Which biaxial strain in the (110) plane puts the density of CsPbBr2Cl (P4/mmm) at 4.851 g/cm³, within 0.009 g/cm³? Calculations with LDA in the unnamed code settle it. Runs are only available at -2, -1, 0, +1 and +2 %.

Starting at +2 %: 4.719 g/cm³. The value is too low, and since stretching a crystal usually lowers its density, the next run uses 0 %. It gives 4.807 g/cm³. Drawing a straight line through the last two results gives about −1.0 %. At −1 %, the closest setting, the result is 4.854 g/cm³. That meets the target of 4.851 g/cm³ within the tolerance, so no further runs are needed.